Task: among 13 point defects in crystals that contain cadmium, find one with a substitution energy of 6.74 eV, within 0.10 eV. I compute one candidate at a time, using SevenNet-0+D3(BJ) in SevenNet.

Each candidate's change in volume per atom, taken from earlier calculations, is shown below.

\begin{tabular}{lrrr}
\hline
candidate & crystal structure & defect & change in volume (\%) \\
\hline
Cd8Se3S5 & P3m1 & I-doped, cell of 48 atoms & 1.48 \\
Al2CdS4 & I-4 & Ge-doped, cell of 35 atoms & 0.12 \\
MgCd5TeSe5 & Cm & Zn-doped, cell of 36 atoms & -1.30 \\
Zn2CdHgS4 & P3m1 & Ga-doped, cell of 32 atoms & 0.46 \\
ZnCd3Se4 & P-43m & Hg-doped, cell of 32 atoms & 1.67 \\
ZnCdTe2 & P3m1 & Al-doped, cell of 36 atoms & 0.20 \\
Zn5CdTe5S & P3m1 & Al-doped, cell of 48 atoms & -0.73 \\
ZnCd5Se6 & R3 & In-doped, cell of 24 atoms & 0.24 \\
BaCd2TeC & P3m1 & Br-doped, cell of 30 atoms & -0.11 \\
CdP2 & Pna2\_1 & Sn-doped, cell of 24 atoms & 2.90 \\
CdHgSeS & R3m & Sb-doped, −1.5\% biaxial strain in the (0001) plane, cell of 28 atoms & 1.08 \\
Mg6ZnCdO8 & P4/mmm & P-doped, cell of 32 atoms & 7.92 \\
Zn3CdSe4 & Pmm2 & Br-doped, +1.2\% biaxial strain in the (100) plane, cell of 32 atoms & 0.61 \\
\hline
\end{tabular}

Among point defects in crystals that contain cadmium, a larger change in volume per atom has mostly gone with a higher substitution energy in earlier results. This guides my choice.

I begin with Sb-doped CdHgSeS and get a substitution energy of 0.24 eV.

Too low a result was obtained, and the next candidate, P-doped Mg6ZnCdO8, was picked for its larger change in volume per atom of 7.92 %. Its result is 6.74 eV.

This crystal meets the target. Done after two runs.